This section searches 10 single layers for an ionisation energy of 5.322 eV, with a tolerance of 0.040 eV. The ionisation energy is calculated for each candidate in turn, with RPBE+D3 in VASP. The candidates and their band gap, as found in earlier calculations, are as follows.

| candidate | band gap (eV) |
|---|---|
| Bi2Te3 | 1.05 |
| As2Te3 | 0.58 |
| Bi2Sb2Te3SeS2 | 0.70 |
| AgBiCl4 | 2.03 |
| Al2PCl | 0.72 |
| BiSbTe3 | 0.80 |
| As2S3 | 1.01 |
| Bi2Sb2Te3Se3 | 0.75 |
| BiSbTeSe2 | 0.90 |
| Bi2Sb2Te3S3 | 0.74 |

Earlier results for single layers show that those with a larger band gap mostly have a higher ionisation energy. This guides the choice of the next candidate. For the first candidate, Bi2Sb2Te3SeS2, the result is 5.273 eV. The value falls short of the target. Next is Bi2Sb2Te3S3, which has a larger band gap (0.74 eV), and it gives 5.320 eV. This is the crystal the search was looking for, found after two runs.